**Finding the pressure that gives TaNb3N4 (R-3m) its target lattice parameter c**

This memo tracks a search: for TaNb3N4 (R-3m), what pressure brings the lattice parameter c to 30.2740 Å within 0.0100 Å? Each run uses PET-MAD-S 1.6 in UPET 0.3.1. The settings available for runs are 0, 2.5, 5 and 7.5 GPa, and only those.

Starting point: 0 GPa, which gives 30.5475 Å.

So far the result is too high. We know that pressure usually shortens the lattice parameters, so that points to 5 GPa as the next setting. It gives 30.3592 Å.

The straight line through the two most recent runs hits the target around 7.3 GPa. At 7.5 GPa, the nearest available setting, we get 30.2735 Å.

Good enough: it is inside the tolerance band around 30.2740 Å, so no further runs are needed.